Finding a target surface energy among films that contain gallium

The question is which of these 9 films that contain gallium has a surface energy of 0.74 J/m², within 0.02 J/m². The surface energy is calculated with r2SCAN in VASP 6.6.1, one candidate at a time.

The mean nearest-neighbour distance of each candidate is already known from earlier calculations:

```
candidate,crystal structure,film,mean nearest-neighbour distance (Å)
Al2GaN3(11-20),P-3m1,8.7 Å,1.95
Ga2In3P5(100),C2,4.5 Å,2.38
AlGaInAs3(11-20),P3m1,8.3 Å,2.47
AlGa2Sb3(100),I-4m2,4.4 Å,2.61
Al2GaSbAs2(100),I-4m2,8.4 Å,2.48
Ga2InAsP2(010),Cm,8.0 Å,2.39
GaAgO2(11-20),R-3m,9.0 Å,1.96
Al2GaAsP2(11-20),P3m1,3.9 Å,2.30
Al3GaInP5(11-20),R3m,5.9 Å,2.35
```

Earlier results for films that contain gallium show that those with a larger mean nearest-neighbour distance mostly have a lower surface energy. That guides the choice of the next candidate.

For Al3GaInP5(11-20), the first candidate, the result is 0.97 J/m². The last result lies above the target. Going to a larger mean nearest-neighbour distance, the choice is Ga2InAsP2(010) with 2.39 Å, giving 0.74 J/m². That is within the tolerance, so this crystal is the one being looked for.